Finding the pressure at which Si3Ge (P2_1/m) has a given volume per atom

The task is to find the pressure at which Si3Ge (P2_1/m) has a volume per atom of 20.30 Å³. A deviation of 0.06 Å³ is allowed. Each run is a calculation with PET-OMat-S, done in UPET 0.3.1. Only the following settings can be computed: 0, 1.5, 3 and 4.5 GPa.

The first run is at 3 GPa. It gives 20.41 Å³. We have a value that is too high. It is known that pressure lowers the volume per atom. This points to 4.5 GPa as the next setting. That run gives 20.10 Å³. Compare the neighbouring settings 3 GPa and 4.5 GPa. One result lies above 20.30 Å³ and one below. Neither is within the tolerance, so no setting fits. The nearer result belongs to 3 GPa: 20.41 Å³. A straight line between them meets the target at about 3.5 GPa.